At which biaxial strain in the (0001) plane does the volume per atom of CdHgTeSe (P3m1) reach 33.192 Å³, within 0.080 Å³? Calculations with TPSS in VASP are used to answer this question. Calculations are available only at the following settings: -3, -2, -1 and 0 %.

At 0 %, the starting point, the calculation returns 33.383 Å³. It is well established that stretching a crystal usually gives it more volume. As the current result was too high, the setting -1 % was the sensible next choice, and it returned 32.975 Å³. The search ended without a match. The target of 33.192 Å³ falls between the results for the adjacent settings -1 % and 0 %, but both miss it by more than the tolerance allows. The nearest result came from 0 %, with 33.383 Å³. Interpolating linearly between the two suggests the target would be reached at about -0.5 %.